Which of these 15 crystals of four elements has a formation energy of −2.135 eV/atom, within 0.100 eV/atom? We calculate the formation energy one candidate at a time, using LDA in the unnamed code.

The table lists the volume per atom for each candidate, from earlier calculations.

| candidate | volume per atom (Å³) |
|---|---|
| Zn4TeSe2S (I-42m) | 21.99 |
| YSc2AlO6 (R3) | 11.07 |
| LaNbSi2O8 (I-4m2) | 11.50 |
| GaCuTeSe (I2_12_12_1) | 23.30 |
| Ga3BSbP3 (Pmm2) | 19.02 |
| CoNi2W2Si4 (P3m1) | 13.50 |
| TiVPb2O6 (Pmm2) | 11.39 |
| Sr2ZrTiO6 (I4/m) | 12.36 |
| NiCuPdSn (Pmmm) | 13.54 |
| In2CdSiO6 (P-6m2) | 12.22 |
| Sr2Cu3Cl2O4 (I4/mmm) | 16.04 |
| Ca2TaBiO6 (I4/m) | 13.53 |
| Li2BiAsO6 (P4/m) | 10.69 |
| SiGeN2O (P2_1) | 12.61 |
| ScAl2BiO6 (P4/mmm) | 9.71 |

Earlier results for crystals of four elements show that a larger volume per atom mostly goes with a higher formation energy. This guides the choice.

We start with CoNi2W2Si4. Result: −0.121 eV/atom. Too high. We choose ScAl2BiO6, with a smaller volume per atom of 9.71 Å³. It gives −2.810 eV/atom. Linear estimate from the last two results: volume per atom near 10.66 Å³. Closest remaining candidate: Li2BiAsO6, at 10.69 Å³. Result: −1.414 eV/atom. Search closed. Based on the results so far and the search rule, the target crystal should have a volume per atom between 9.71 Å³ and 10.69 Å³. No untried candidate falls in that range. The closest result was that of ScAl2BiO6, at −2.810 eV/atom.